### Finding the biaxial strain in the (001) plane that gives Mg14SiBi (Amm2) a chosen density

At which biaxial strain in the (001) plane does Mg14SiBi (Amm2) have a density of 2.59 g/cm³, within 0.01 g/cm³? Calculations with PBE in VASP 6.6.1 provide the answer. We cannot choose the setting freely, because runs are possible only at -1.5, -0.75, 0, +0.75 and +1.5 %.

Our first run is at 0 %. It gives 2.64 g/cm³. Our current result is too high. We know from physics that stretching a crystal usually lowers its density. This points to +1.5 % as the next setting, and the calculation gives 2.59 g/cm³. This is within the tolerance of the target, so the search ends here.